Target volume per atom of VAsBr (P3m1): scan over strain along [1-100] under uniaxial stress

The question was at which strain along [1-100] under uniaxial stress the volume per atom of VAsBr (P3m1) would come to 19.193 Å³, with a tolerance of 0.020 Å³. Calculations with PBE+D3(BJ) in VASP 6.6.1 were used to answer it. Runs could be carried out only at -2, -1, 0, +1 and +2 %.

We started at 0 %, which gave 19.381 Å³.

The next setting followed from physics: stretching a crystal usually gives it more volume. As the value was too high, we ran -1 %, which gave 19.273 Å³.

From the last two runs, a linear estimate placed the target near -1.7 %. We used the closest available setting, -2 %, and obtained 19.182 Å³.

This was close enough to the target, and we stopped the search at that point.

The table below lists all runs described above, in the order in which they were made.

| strain (%) | volume per atom (Å³) |
|---|---|
| 0 | 19.381 |
| -1 | 19.273 |
| -2 | 19.182 |